**Screening films that contain tellurium by ionisation energy**

Question: which of 12 films that contain tellurium has an ionisation energy of 4.93 eV, within 0.04 eV? We calculate the ionisation energy one candidate at a time, using PBEsol in GPAW 26.7.0 with local orbitals. Structure relaxation was done separately, with r2SCAN. Earlier calculations cover the band gap of each candidate. The values are collected in this table.

```
candidate          crystal structure    film  band gap (eV)
PbTe(010)                  NiAs type   7.7 Å          0.645
Zn5Te4Se(010)                     Cm   6.4 Å          1.712
RbInTe2(101)                  I4/mcm  11.3 Å          1.399
Ge6TeSe5(010)                     Cm  11.9 Å          0.869
GeSn2Te2Se(11-20)               P3m1   6.4 Å          0.694
HgCdTe2(11-20)                  P3m1   4.6 Å          2.078
ZnCd2Te2Se(010)                 Imm2   4.4 Å          1.648
ZnHgTeSe(11-20)                 P3m1   4.3 Å          2.122
SnPbTe2(110)                  P4/mmm   9.5 Å          0.397
Ge2BiSbTe5(010)                   Cm   9.1 Å          0.159
YTeCl(11-20)                  P6_3mc   4.2 Å          1.844
Sc2GeTe4(100)                  I-4m2   8.7 Å          0.637
```

The choice is guided by earlier results for films that contain tellurium. They show that a larger band gap mostly comes with a higher ionisation energy.

The search begins with Ge2BiSbTe5(010), which gives 4.51 eV. This is too low. So we pick a crystal with a larger band gap: Ge6TeSe5(010), at 0.869 eV. It gives 4.92 eV. This crystal matches the target within the tolerance. The search is done.